Here the task is to find the share of Si replaced by Ge that brings the band gap of Si2N2O (Cmc2_1) to 2.862 eV, with a tolerance of 0.100 eV. The runs are done with PBE in VASP. The geometries used here come from an earlier relaxation with PBEsol, which is a different method. My calculations are limited to the following settings: 0, 25, 50, 75 and 100 %.

At 0 % I obtain 5.052 eV. My first run used a setting at one end of the range, and the value came out too high. That leaves settings on one side only, so I try 50 % next, which gives 3.845 eV. From a straight line through the two latest points I estimate about 91 %. So I run at 100 %, the nearest setting available, and find 2.830 eV. This is close enough. The answer is 100 %, where the value is 2.830 eV.